**A survey of crystals of three elements in search of a wanted minimum direct gap**

The task is to pick, from 12 crystals of three elements, a crystal with a minimum direct gap of 4.089 eV within 0.200 eV. We calculate the minimum direct gap with HSEsol in VASP, one candidate at a time. The geometries used here come from an earlier relaxation with PBEsol.

Below we list the mean atomic mass of all candidates, which is already known.

| candidate | structure | mean atomic mass (u) |
|---|---|---|
| NbAlO4 | P-4m2 | 30.65 |
| Al3SbAs2 | P3m1 | 58.76 |
| Pb2TeSe | P-4m2 | 155.24 |
| MgSnN2 | R3m | 42.76 |
| ScTaO4 | C2/c | 48.32 |
| SiGeSn2 | R3m | 84.53 |
| YScN2 | P3m1 | 40.47 |
| Zr3GeO8 | Cm | 39.52 |
| AlBiO3 | R3c | 56.79 |
| RhAsTe | P2_13 | 101.81 |
| HfTi3O8 | Cmmm | 37.51 |
| SnSiO4 | Cmmm | 35.13 |

Since earlier results for crystals of three elements show that a higher mean atomic mass mostly goes with a smaller minimum direct gap, this trend serves as a guide in the search.

The search opens with Al3SbAs2, whose minimum direct gap is 1.424 eV.

Since the result is too low, we move to SnSiO4, whose mean atomic mass of 35.13 u is lower. Its result is 3.965 eV.

This crystal is the one we were looking for, found after two runs.